Calculations with PBE+D3 in CP2K 2026.2 are used to establish the share of N replaced by As that gives Ga2InN3 (Cmc2_1) a density of 6.3 g/cm³, to within 0.1 g/cm³. Calculations are available only at the settings 0, 16.7, 50 and 83.3 %.

Starting at 16.7 %, the calculation yields 6.1 g/cm³. The value is below the target, and the direction of change is not yet known, so 0 % is tried next. It gives 6.3 g/cm³. Agreement with the target within the tolerance is reached, and the search is closed, two runs having been made.